This example shows how to search 12 elemental crystals for a density of states near the Fermi level of 0.457 states/eV per atom, to within 0.030 states/eV per atom, by calculating the density of states near the Fermi level of one candidate at a time with PBE+D2 in Quantum ESPRESSO.

From earlier calculations we already know the mean nearest-neighbour distance of each candidate:

\begin{tabular}{lrr}
\hline
candidate & structure & mean nearest-neighbour distance (Å) \\
\hline
Ag & P6\_3/mmc & 2.9172 \\
Sn & bcc & 3.2953 \\
Sn & diamond & 2.8121 \\
Co & fcc & 2.4531 \\
Sn & I4\_1/amd & 3.0012 \\
Se & Pm-3m & 2.7969 \\
Ni & fcc & 2.4463 \\
Ag & hcp & 2.9198 \\
Ru & hcp & 2.6315 \\
Sn & hcp & 3.4090 \\
Ag & fcc & 2.9062 \\
Co & hcp & 2.4372 \\
\hline
\end{tabular}

In earlier results for elemental crystals, the mean nearest-neighbour distance and the density of states near the Fermi level mostly move in opposite directions, with a larger mean nearest-neighbour distance going with a lower density of states near the Fermi level. This tells us which candidate to pick.

1. The search starts with Ru, for which we obtain 0.788 states/eV per atom.
2. Too high. Following the rule of thumb, we move to a larger mean nearest-neighbour distance and try Ag (fcc) (2.9062 Å), which gives 0.270 states/eV per atom.
3. If we draw a straight line through the last two results, the target falls at a mean nearest-neighbour distance of roughly 2.8070 Å. The closest remaining candidate is Sn (diamond) (2.8121 Å), which gives 0.052 states/eV per atom.
4. For Sn (diamond), the result moved away from the target, not towards it. The mean nearest-neighbour distance clearly does not tell the whole story, so the search goes on. We are below the target, so we go to Se, whose mean nearest-neighbour distance is smaller at 2.7969 Å. This gives 0.483 states/eV per atom.

This lies within the tolerance, so we have found our crystal after four runs.